## Finding a target shear modulus among crystals that contain yttrium

Goal: a shear modulus of 24.8 GPa, within 4.0 GPa. Candidates: 12 crystals that contain yttrium. Method: PET-OMat-S in UPET 0.3.1, one candidate per run. We already know the mean nearest-neighbour distance of every candidate from earlier calculations. Here they are.

```
candidate,mean nearest-neighbour distance (Å)
YScN2 (Fd-3m),2.338
Y4Sc2InBN8 (Pm),2.057
CsYAg8 (C2/m),2.914
LaY3Al8 (I-42d),2.946
Y2AlCo2As (P4mm),2.591
Y2Ni2BiSb (R3m),2.748
Y2Se3 (Immm),2.858
YHg (R-3m),3.169
Ba4Y2ScGaSe10 (Cm),2.783
YIn7N8 (P4/mmm),2.329
YSc6AlN8 (C2/m),2.187
YScN2 (Cm),2.309
```

For crystals that contain yttrium, a larger mean nearest-neighbour distance mostly means a lower shear modulus. We use this to choose the next candidate.

We calculate YScN2 (Fd-3m) first. It gives 126.7 GPa.

Since the result is too high, we choose a crystal with a larger mean nearest-neighbour distance. This is YHg, at 3.169 Å. Its result is 22.5 GPa.

So the search ends with this crystal, close enough to 24.8 GPa.